## Band gap of SnO2 (rutile) as a function of pressure

Search for the pressure that brings the band gap of SnO2 (rutile) to 1.24 eV, within 0.03 eV. The values are calculated with WC in Elk. Before these calculations, the structures were relaxed with PBEsol. Runs can be made only at 0, 4, 8 and 12 GPa. Settings in between cannot be run.

The first run is at 0 GPa. It gives 0.86 eV. The first run used a setting at one end of the range. Its result was too low. Only settings on one side remain. The next run uses 8 GPa and gives 1.26 eV. The tolerance is met. The search stops here. Exactly 1.24 eV lies at roughly 7.60 GPa, by interpolation between the runs.